Looking through films that contain indium for the right surface energy

We have 8 films that contain indium and want one whose surface energy is 0.80 J/m², give or take 0.03 J/m². The surface energy is calculated with Quantum ESPRESSO 7.5 at the PBEsol level, one crystal at a time. Earlier calculations provide the following values of the mean nearest-neighbour distance for the candidates.

```
candidate,crystal structure,film,mean nearest-neighbour distance (Å)
Sc4InN5(010),Immm,6.8 Å,2.1996
Ga2InAsP2(010),Imm2,8.0 Å,2.4021
InHg2(100),I4/mmm,5.5 Å,3.1211
InAlN2(110),P4/mmm,6.6 Å,2.0913
Ga2In2SbAs3(010),Cm,8.4 Å,2.5265
AlGa2In2P5(11-20),R3m,6.0 Å,2.3752
Sc3AlInN5(110),I4mm,8.9 Å,2.1118
AlIn4N5(110),C2/m,9.1 Å,2.1005
```

Among films that contain indium, a larger mean nearest-neighbour distance has mostly gone with a lower surface energy in earlier results, and this helps us decide what to try next. We start with Ga2In2SbAs3(010), whose surface energy comes out as 0.45 J/m². That is too low, so we pick a crystal with a smaller mean nearest-neighbour distance: Sc4InN5(010), whose mean nearest-neighbour distance is 2.1996 Å. It gives 1.22 J/m². Using a linear estimate from the last two results, the target should lie at a mean nearest-neighbour distance of about 2.3779 Å. The nearest candidate left is AlGa2In2P5(11-20), at 2.3752 Å, which gives 0.82 J/m². This is close enough, so this crystal is our answer after three runs.